**Choice of share of Pb replaced by Ba for a target lattice parameter a in PbTiO3 (P4mm)**

At what share of Pb replaced by Ba does PbTiO3 (P4mm) have a lattice parameter a of 3.983 Å, to within 0.008 Å? I find out with calculations in MACE, using MACE-MPA-0. The available settings are limited to 0, 25, 50, 75 and 100 %. No other settings can be run.

A first calculation at 25 % yields 3.862 Å.
The value is below the target. A single run does not tell me the direction, so I try 75 % next and get 3.980 Å.
With this value inside the tolerance, the search is complete after two runs.